## Tuning the band gap of CO2 (rutile) by pressure

We want to find the pressure at which CO2 (rutile) has a band gap of 11.643 eV, to within 0.020 eV. The calculations are done with DSH in the unnamed code. All structures come from a preceding relaxation carried out with HSE06+D3. Each run must use one of the settings 0, 1, 2 and 4 GPa. Other settings are not available.

The first run, at 2 GPa, gives 11.769 eV. That is too high. With one run we cannot tell which way to go, so a second run is made at 0 GPa. It gives 12.115 eV. The last step took us further from the target. Going to the other side, at 4 GPa, gives 11.640 eV. The target is reached within the tolerance after three runs, and the search is complete.